Finding the strain along [001] under uniaxial stress at which FeNi (P4/mmm) reaches a target mean nearest-neighbour distance

Using LAMMPS with EAM, we search for the strain along [001] under uniaxial stress that gives FeNi (P4/mmm) a mean nearest-neighbour distance of 2.5002 Å, accepting any result within 0.0010 Å of this value. Runs are available at 0, +1, +2 and +3 % and at no other setting.

The search opens with a run at 0 %, which gives 2.5106 Å.

The extreme setting used in the first run produced a value that was too high, which leaves only one side of the range open. The run with +1 % follows and gives 2.5004 Å.

This lies within the tolerance around the target of 2.5002 Å, so the search ends here after two runs.